This section determines the share of Ti replaced by Hf that gives Ti5Ta3Si8 (Pmm2) a formation energy of -0.3736 eV/atom, within 0.0030 eV/atom, from PBE calculations in the unnamed code. The available settings are limited to 0, 20, 60, 80 and 100 %.

The search begins at 20 %, which gives -0.3994 eV/atom. The result lies below the target, so we probe 80 % to see which way the value moves. This run gives -0.3665 eV/atom. A linear estimate from the last two runs places the target near 67 %. We run the closest available setting, 60 %, and obtain -0.3752 eV/atom. The search therefore ends after three runs, since the result falls within the tolerance.

We summarize all of these runs in the table below, listed in the order in which they ran.

| share replaced (%) | formation energy (eV/atom) |
|---|---|
| 20 | -0.3994 |
| 80 | -0.3665 |
| 60 | -0.3752 |